The question was at which share of P replaced by As the band gap of Al2GaP3 (Imm2) reaches 2.15 eV, within 0.01 eV. We answered it with HSE06@PBE calculations in GPAW 26.7.0. The structures used here had been relaxed beforehand with PBE. Only the settings 0, 33.3, 66.7 and 100 % were available for the runs.

The search began at 66.7 %. The result was 2.12 eV. Because the value was too low and one run gave no direction, we made a second run at 100 %. It came out at 1.94 eV. This moved away from the target. We went to the other side, to 0 %, and got 2.33 eV. Drawing a straight line through the last two results put the target near 46 %. The closest setting we could use was 33.3 %. It gave 2.15 eV. This was close enough to 2.15 eV, which ended the search after four runs.